The task: find which of 10 crystals that contain nitrogen reaches a band gap of 2.61 eV, within 0.10 eV, calculating one candidate at a time with revTPSS in VASP 6.6.1. Before these calculations, all structures had been relaxed with rev-vdW-DF2.

The table lists the known mean atomic mass of every candidate.

```
candidate,structure,mean atomic mass (u)
Al4B2Sb3N3,P3m1,44.7
AlBSbN,P3m1,43.4
AlB5N6,Amm2,13.8
InB3P2N2,P3m1,29.7
InBN2,P-6m2,38.4
BN,P-6m2,12.4
InBAsN,P3m1,53.6
AlB3N4,Pmm2,14.4
GaB3P2N2,P3m1,24.0
AlB2N3,Cmcm,15.1
```

In earlier results for crystals that contain nitrogen, mean atomic mass and band gap mostly move in opposite directions, a higher mean atomic mass coming with lower values of band gap. The next candidate is chosen accordingly.

Calculated first, InB3P2N2 gives 0.00 eV. Too low. Moving to a lower mean atomic mass, the next candidate is BN (12.4 u), which yields 4.46 eV. A straight line through the last two results puts the target at a mean atomic mass of about 19.6 u. Of the crystals left, GaB3P2N2 comes nearest (24.0 u), and it gives 0.15 eV. A linear estimate from the last two results points to a mean atomic mass of about 17.4 u. The nearest remaining candidate is AlB2N3, at 15.1 u, which gives 2.66 eV. That meets the target of 2.61 eV, and the search stops after four runs.